A search is made among 11 crystals that contain copper for a maximum zone-centre phonon frequency without LO shift of 153.96 cm⁻¹, within 20.00 cm⁻¹. One candidate at a time is calculated, with PBEsol in VASP.

Values of mean nearest-neighbour distance from earlier calculations are given for each candidate in the table below.

| candidate | structure | mean nearest-neighbour distance (Å) |
|---|---|---|
| SrCuH3 | cubic perovskite | 2.01 |
| Cu2W | P6/mmm | 2.45 |
| K2Cu2TeSe | P4mm | 2.82 |
| SrCuP | P6_3/mmc | 2.62 |
| Cu2O | R-3m | 1.84 |
| NiCu2Hg | P4/mmm | 2.63 |
| Al2NiCu | Heusler | 2.52 |
| RbTiCuN2 | P-4m2 | 2.19 |
| CuBiO2 | R-3m | 1.95 |
| Cu3TeS3Cl | R3m | 2.29 |
| MgCuSn | half-Heusler | 2.67 |

Among crystals that contain copper, a larger mean nearest-neighbour distance has mostly gone with a lower maximum zone-centre phonon frequency without LO shift in earlier results. The choice is guided by this.

1. For Cu2O, taken first, the maximum zone-centre phonon frequency without LO shift is 679.41 cm⁻¹.
2. The value lies above the target. A larger mean nearest-neighbour distance is therefore sought, and Al2NiCu, at 2.52 Å, gives 317.58 cm⁻¹.
3. To bring the result down, MgCuSn is calculated next, with a larger mean nearest-neighbour distance of 2.67 Å. It gives 230.00 cm⁻¹.
4. A straight line through the last two results puts the target at a mean nearest-neighbour distance of about 2.80 Å. Of those left, K2Cu2TeSe comes nearest (2.82 Å) and gives 163.11 cm⁻¹.

The target of 153.96 cm⁻¹ is met by this crystal. The search is complete after four runs.